The goal is to find, among 10 crystals of space group Cm, one with a density of 5.164 g/cm³ ± 0.100 g/cm³. Each candidate is calculated with PBEsol in VASP 6.6.1. For all candidates, the mean atomic mass is known in advance:

| candidate | mean atomic mass (u) |
|---|---|
| Al2InN3 | 35.13 |
| K4AgAuSbP | 76.75 |
| AlGa2Sb3 | 88.62 |
| Al2B3N5 | 15.64 |
| GaSb3Te4Se2 | 110.33 |
| ZrHf2TiN4 | 69.01 |
| Zn2MoSiO7 | 33.34 |
| Al4As2PN | 37.84 |
| ScAlGa2In2N6 | 43.76 |
| Ga2Se2S | 65.89 |

In earlier results for crystals of space group Cm, the density is mostly higher where the mean atomic mass is higher. The search relies on this within these crystals.

We start with Al2InN3. Its density comes out as 4.847 g/cm³. Too low. The next candidate, Al4As2PN, has a higher mean atomic mass of 37.84 u and gives 3.395 g/cm³. The result for Al4As2PN moved away from the target, against the rule of thumb, so the mean atomic mass is not all that counts. Since the value is too low, we choose Ga2Se2S, whose mean atomic mass is higher at 65.89 u. The result is 4.702 g/cm³. Joining the last two results by a straight line gives a mean atomic mass of about 75.81 u. K4AgAuSbP, with 76.75 u, is nearest among those left and yields 4.216 g/cm³. For K4AgAuSbP, the result moved the wrong way. The mean atomic mass is evidently not the only factor. Since the value is too low, we choose AlGa2Sb3, whose mean atomic mass is higher at 88.62 u. The result is 5.101 g/cm³. The search therefore ends here, with this crystal as the one sought.